## MoC (P6_3/mmc): solving for the pressure at a given density

Target: a density of 8.887 g/cm³ for MoC (P6_3/mmc), give or take 0.010 g/cm³. The setting to find is the pressure. Calculations are done with HSE06 in the unnamed plane-wave code. The available settings are 0, 4, 8 and 12 GPa. There are no runs at any other setting.

First run, at 0 GPa: 8.793 g/cm³. The value so far is too low. Since pressure raises the density, the next setting to try is 8 GPa, on the side that this points to. It gives 8.971 g/cm³. On a straight line through the last two results, the target sits at about 4.2 GPa. At 4 GPa, the nearest setting, we get 8.884 g/cm³. That meets the target of 8.887 g/cm³ within the tolerance, which ends the search.